At which biaxial strain in the (0001) plane the strain normal to the plane of Pb3SeS2 (P-3m1) reaches 0.860 %, within 0.200 %, is determined below by a series of LDA calculations in VASP. The available runs are restricted to the settings -1.6, -0.8, +0.8 and +1.6 %.

The search starts at -1.6 %, where the result is 1.824 %. The last value was too high. Because a crystal that is stretched in a plane usually gets thinner across it, the search continued at -0.8 %, where the value is 0.932 %. This lies within the tolerance, and the search is complete after two runs.